Finding a crystal with a set ionisation energy among films that contain germanium

Among 16 films that contain germanium, I am looking for one with an ionisation energy of 5.25 eV, within 0.10 eV. I calculate the ionisation energy one candidate at a time with LDA in GPAW. I did not relax the structures in this step. They come from an earlier relaxation with r2SCAN. Before choosing, I collected the band gap of each candidate from earlier calculations, as shown in the following table.

| candidate | crystal structure | film | band gap (eV) |
|---|---|---|---|
| AlGeP(11-20) | P3m1 | 7.8 Å | 0.5 |
| Si3Ge(010) | Pmc2_1 | 6.7 Å, H-capped | 1.0 |
| GeO2(100) | rutile | 8.9 Å | 2.2 |
| MgGeO2(001) | Pnma | 5.0 Å | 2.9 |
| Si4GeSn(010) | Imm2 | 12.0 Å, H-capped | 0.5 |
| SiGe(010) | Cm | 5.9 Å, H-capped | 1.4 |
| Si3Ge4C(11-20) | P3m1 | 3.7 Å | 0.7 |
| GeSn(10-10) | wurtzite | 3.7 Å, H-capped | 1.2 |
| GeSnO4(100) | P-42_1m | 9.2 Å | 1.5 |
| SiGe2(100) | C2/m | 11.9 Å, H-capped | 1.0 |
| SiGe5(010) | Imm2 | 6.1 Å, H-capped | 1.3 |
| GeSnSeS(11-20) | R3m | 6.0 Å | 0.8 |
| ZrGeO4(001) | I4_1/a | 7.9 Å | 3.7 |
| Si2Ge(11-20) | P3m1 | 5.8 Å, H-capped | 1.5 |
| GeSn2Te2Se(11-20) | P3m1 | 8.5 Å | 0.8 |
| Al4GeO8(001) | C2/m | 22.8 Å | 2.1 |

I used a trend from earlier results for films that contain germanium. Those with a larger band gap mostly also have a higher ionisation energy.

1. I started with GeSnO4(100). Its ionisation energy comes out as 8.01 eV.
2. Above target, so the next candidate is AlGeP(11-20), with a smaller band gap of 0.5 eV. It gives 5.18 eV.

I therefore ended the search here, since this is the crystal I set out to find.